For AlCo (CsCl type) we search for the pressure that gives a Fermi velocity of 3.413 ×10⁵ m/s within 0.020 ×10⁵ m/s. Each run is a PBEsol calculation in the unnamed code. Only 0, 5, 10 and 15 GPa are available as settings for a run.

Our first setting is 0 GPa. It gives 3.211 ×10⁵ m/s.
With the first run at an end of the range and its value too low, there is just one side left to search. Next in line is 10 GPa, giving 3.419 ×10⁵ m/s.
The result lies within the tolerance, and we stop the search at this point.